The question is which pressure brings the lattice parameter a of Ni2Pd (P6_3/mmc) to 4.085 Å, within 0.002 Å. Calculations with PBEsol in VASP 6.6.1 answer it. The available settings are 0, 2.5, 5 and 7.5 GPa. No others can be run.

The search starts at 2.5 GPa. The result is 4.113 Å.

The value so far is too high. It is known that pressure usually shortens the lattice parameters. This points to 7.5 GPa. The run there gave 4.084 Å.

This is close enough to 4.085 Å. The search is complete.

Exactly 4.085 Å corresponds to about 7.33 GPa, by interpolation between runs.